The question here is at which pressure the volume per atom of HC2 (P2_1/c) reaches 8.28 Å³, within 0.06 Å³. I answered it with rVV10 calculations in the unnamed plane-wave code. I could run the calculations only at the following settings: 0, 1, 2 and 3 GPa.

The first run, at 0 GPa, gave 9.46 Å³. The last result was too high, and because pressure lowers the volume per atom, the following run used 1 GPa. It returned 8.94 Å³. According to a linear estimate, the target lies at about 2.3 GPa. The run at 2 GPa, as close to this as the settings allow, gave 8.58 Å³. From a straight line through the previous two runs, I estimated about 2.8 GPa. The nearest setting available was 3 GPa, where the value came out as 8.31 Å³. This falls within the tolerance, and the search was complete.